Tuning the minimum optical phonon frequency of Ti (hcp) by strain along [11-20] under uniaxial stress

I want to know at what strain along [11-20] under uniaxial stress the minimum optical phonon frequency of Ti (hcp) comes to 49 cm⁻¹, within 1 cm⁻¹, and I determine this from HSE06 calculations run in the unnamed plane-wave code. I can run the calculation at -1, -0.5, 0, +0.5 and +1 % and at no other setting.

At 0 % the result is 60 cm⁻¹. The result lies above the target. To see which way the value moves, I made a second run at -0.5 %. It comes out at 63 cm⁻¹.

Moving that way took the result further from the target. At +0.5 %, on the other side, I get 55 cm⁻¹. A straight line through the last two runs reaches the target at about +1.25 %. The nearest available setting is +1 %, which gives 49 cm⁻¹. That is within tolerance, so I stopped there.